Finding a crystal with a wanted density among crystals of four elements

This part looks for a crystal among 10 crystals of four elements whose density is 6.18 g/cm³, with a tolerance of 0.07 g/cm³. Candidates are calculated one after the other with SevenNet-0, using SevenNet 0.13.0.

Each candidate's mean atomic mass is known in advance and appears in the table below.

```
candidate  structure  mean atomic mass (u)
Sr2TaAlO6     P4/mmm                  47.9
In4SbAsP2      P-42m                  89.7
ZrHf2NbO8       Pmm2                  55.8
ZnCdSiO4        Imma                  38.6
CdSi2SnO7         C2                  36.3
NaLaSn2O6     P4/mmm                  49.5
ZrTiVN3         I4mm                  38.7
In4SeSO4       P-6m2                  63.4
LiAgPdO2        Imm2                  50.6
Mg2SeSO8        Amm2                  24.0
```

Earlier results for crystals of four elements show that those with a higher mean atomic mass mostly also have a higher density. This was used to guide the choice of candidates.

1. For the first candidate, Sr2TaAlO6, the calculated density is 6.43 g/cm³.
2. Since the result is above the target, a crystal with a lower mean atomic mass is chosen next. This is ZrTiVN3, whose mean atomic mass is 38.7 u, and it gives 6.18 g/cm³.

Since this lies within the tolerance, this crystal is the one being searched for.